To identify which of 11 crystals of two elements has a maximum zone-centre phonon frequency without LO shift of 568.1 cm⁻¹ within 10.0 cm⁻¹, we calculate the candidates one at a time with PBE in VASP 6.6.1.

We collect the mean nearest-neighbour distance of the candidates, taken from earlier calculations, in the following table.

```
candidate     structure  mean nearest-neighbour distance (Å)
Na2O       antifluorite                               2.4223
TiGe          NiAs type                               2.6292
TiAl3            I4/mmm                               2.7188
ZrZn2       cubic Laves                               2.7671
AlGa3            I4/mmm                               2.9445
YP            rock salt                               2.8344
MgW2        cubic Laves                               2.8417
WO3                Cmcm                               1.8233
SiGe3             P-6m2                               2.4463
PbF2           fluorite                               2.5958
HfO2           fluorite                               2.1964
```

The choice follows a trend from earlier results for crystals of two elements: those with a larger mean nearest-neighbour distance mostly show a lower maximum zone-centre phonon frequency without LO shift.

The search begins with TiAl3, which yields 341.6 cm⁻¹.

Being below the target, this points to a crystal with a smaller mean nearest-neighbour distance, and Na2O, at 2.4223 Å, yields 268.1 cm⁻¹.

The result for Na2O moves away from the target, against the rule of thumb, so mean nearest-neighbour distance alone does not determine the outcome. We continue the search. To bring the value up, we select WO3, whose mean nearest-neighbour distance of 1.8233 Å is smaller, and obtain 968.1 cm⁻¹.

The last two results place the target at a mean nearest-neighbour distance of about 2.1656 Å on a straight line. Nearest among the remaining crystals is HfO2 (2.1964 Å), which gave 571.8 cm⁻¹.

This crystal meets the requirement, and no further candidates need checking.